Calculations with PBE in Quantum ESPRESSO 7.5 are used to search 9 crystals of four elements for one with a band gap of 2.14 eV, within 0.08 eV. Only one candidate is calculated at a time. The formation energy of each candidate is known from earlier calculations and is listed in the table below.

```
candidate  structure  formation energy (eV/atom)
Al2B4P5N          Cm                     -0.3963
PbSb2P2I2        R3m                      0.0911
ZrNbCN          Pmmm                     -1.0939
KLaHf2O6       Fm-3m                     -3.1858
TiTaPtRu        Pmmm                     -0.5710
YSc2In3N6         Cm                     -0.7348
YZrFe2Co2       Imm2                     -0.1900
Li3PSe3S          Cm                     -0.8122
CsRbTeBr6      F-43m                     -1.1793
```

Among crystals of four elements, a higher formation energy has mostly been found to go with a smaller band gap. The choice of candidates is guided accordingly.

The search is begun with KLaHf2O6, for which 2.72 eV is obtained. A value above the target calls for a crystal with a higher formation energy. The choice falls on CsRbTeBr6 (-1.1793 eV/atom), which yields 2.11 eV. This crystal is therefore the one sought, and the search is ended.